The task is to find, among 13 crystals that contain tin, one whose minimum direct gap is 2.51 eV within 0.10 eV. Calculations use B3LYP in VASP, one crystal at a time. Structures were relaxed beforehand with r2SCAN. Already available for all candidates is the mean atomic mass:

| candidate | structure | mean atomic mass (u) |
|---|---|---|
| Sr2TiSnO6 | P4/mmm | 43.8 |
| Ca2TiSnO6 | P4/mmm | 34.3 |
| Si2SnO6 | C2/c | 30.1 |
| BaTi2SnO7 | Imma | 42.2 |
| SnPbO3 | cubic perovskite | 74.8 |
| Sr2TiSnO6 | Fm-3m | 43.8 |
| Ba2TiSnO6 | P4/mmm | 53.7 |
| GeSnO4 | P2/c | 42.6 |
| Ge3SnSe4 | C2/m | 81.6 |
| GeSn2N4 | P2_1/m | 52.3 |
| SnO2 | P6_222 | 50.2 |
| SnSiO4 | P2_1 | 35.1 |
| TiSnBr6 | Fm-3m | 80.8 |

The choice is guided by earlier results for crystals that contain tin: where the mean atomic mass is higher, the minimum direct gap is mostly smaller. The first candidate is Ca2TiSnO6. Its minimum direct gap comes out at 4.29 eV. That is too high, so a crystal with a higher mean atomic mass is next: Ba2TiSnO6, at 53.7 u. It gives 4.68 eV. Against the rule of thumb, Ba2TiSnO6 moved the result away from the target, so mean atomic mass alone does not decide. The search continues. We need a lower value, so we choose TiSnBr6, with a higher mean atomic mass of 80.8 u. Its result is 2.49 eV. This is the crystal that was sought, and the search ends.